The task is to find, among 13 crystals of the CdI2 type, one whose elastic constant C11 equals 107 GPa within 5 GPa. Each candidate is calculated in turn with UPET 0.3.1 at the PET-OMat-S+D3(BJ) level. For each candidate, the volume per atom from earlier calculations is given in the table below.

| candidate | volume per atom (Å³) |
|---|---|
| ZrS2 | 21.825 |
| VBr2 | 24.741 |
| SiO2 | 9.320 |
| HfSe2 | 24.265 |
| VI2 | 30.594 |
| SiS2 | 17.953 |
| MgI2 | 33.463 |
| SnSe2 | 25.719 |
| VCl2 | 20.847 |
| SnS2 | 22.607 |
| MgBr2 | 26.282 |
| ZrSe2 | 24.381 |
| SiSe2 | 21.447 |

Earlier results for crystals of the CdI2 type show that a larger volume per atom mostly goes with a lower elastic constant C11. This is used to guide the choice of candidates. The first candidate is VBr2, and its elastic constant C11 comes out as 75 GPa. The value falls short of the target. Next, SnS2 is chosen for its smaller volume per atom (22.607 Å³), and 134 GPa is obtained. A straight line through the last two results puts the target at a volume per atom of about 23.584 Å³. Of the remaining candidates, HfSe2 comes nearest (24.265 Å³) and gives 124 GPa. The value exceeds the target. Next, ZrSe2 is chosen for its larger volume per atom (24.381 Å³), and 112 GPa is obtained. This crystal is accordingly taken as the one that was looked for, and no further crystals are examined.